The question for BN (zinc blende) is at which biaxial strain in the (110) plane its volume per atom reaches 5.87 Å³, within 0.02 Å³. We are answering it with PBE calculations in CP2K. We can carry out the calculations at -3, -2, -1 and 0 %, and at no other settings.

Starting from -2 %, we get 5.76 Å³.

Our current value is too low, and stretching a crystal usually gives it more volume. That tells us which side to search, so the next setting was -1 %, giving 5.86 Å³.

That result falls inside the tolerance, which completes the search.